This section describes a search over 15 crystals of space group C2/m. The target is a band gap of 3.973 eV, with a tolerance of 0.100 eV, and each band gap is computed with GLLB-SC in GPAW, one candidate at a time. We took the structures as relaxed with rev-vdW-DF2 and did not relax them again. We start from the known mean atomic mass of each candidate, listed here.

| candidate | mean atomic mass (u) |
|---|---|
| Sn2OF2 | 58.28 |
| GeBiSbTe4 | 130.54 |
| GeSnBi4S8 | 91.70 |
| W2Te3Se | 138.24 |
| SnPbBr4 | 107.59 |
| BaSn2PbF8 | 61.16 |
| SnPbCl4 | 77.95 |
| PtSnSe3S | 97.13 |
| GeSnBi4Te8 | 146.29 |
| PbSnS2 | 97.51 |
| CdSn3O4 | 66.57 |
| CdSnBr4 | 91.79 |
| WMoTe4 | 131.70 |
| MgGeO2 | 32.23 |
| FeTe2C2N2 | 51.87 |

In crystals of space group C2/m, as earlier results show, the band gap mostly decreases as the mean atomic mass becomes higher. This served as our guide in the search.

1. The first candidate is CdSn3O4, and its band gap comes out as 1.112 eV.
2. The last result falls short, so we go to MgGeO2, where the mean atomic mass is lower (32.23 u). The calculation gives 3.972 eV.

Since this crystal meets the target, we stop here.